Control of volume per atom in CdF2 (fluorite) by biaxial strain in the (001) plane

In this example, runs with MACE-MPA-0 in MACE 0.3.16 are made at different settings of biaxial strain in the (001) plane until the volume per atom of CdF2 (fluorite) lies within 0.03 Å³ of 13.61 Å³. For this question, the available settings are -3.6, -2.4, -1.2 and 0 % only.

At 0 %, the starting point, the result is 13.81 Å³. So far the value is too high. It is known that stretching a crystal usually gives it more volume. The search therefore moves to -1.2 %, with the result 13.61 Å³. Since this value is within the tolerance, no further run is needed. In total, the search took two runs.